Which thickness of a film with (110) faces gives Mg3BN3 (P4/mmm) a band gap of 2.016 eV? We accept any result within 0.030 eV. To find out, we run HSE12s calculations in VASP. The crystal structures were relaxed before these calculations. This was done with another method, HSE06. Keep in mind that only a few settings are available. They are 4.4, 6.5, 8.7 and 10.9 Å.

Let us start with 6.5 Å. The result is 1.629 eV. The target is higher than this. With only one run, the direction is unknown. So we also calculate at 8.7 Å, which yields 1.613 eV. The result moved in the wrong direction. The next run is on the other side, at 4.4 Å. It gives 2.029 eV. That is what we wanted. The target of 2.016 eV is reached within the tolerance, and the search ends after three runs.

Let us gather all the runs in one place. The table below shows them in the order they were made.

| thickness (Å) | band gap (eV) |
|---|---|
| 6.5 | 1.629 |
| 8.7 | 1.613 |
| 4.4 | 2.029 |